This section searches for the pressure that brings the density of Cr4AlCuS8 (F-43m) to 4.031 g/cm³, within 0.020 g/cm³. All runs use PET-OMat-S in UPET. Our runs are limited to the settings 0, 4, 8 and 12 GPa.

We start at 0 GPa and obtain 3.739 g/cm³.

The current value is too low, and pressure raises the density. The next setting is therefore 8 GPa. It returns 4.036 g/cm³.

The search stops here, with two runs in total, because this value matches 4.031 g/cm³ closely enough.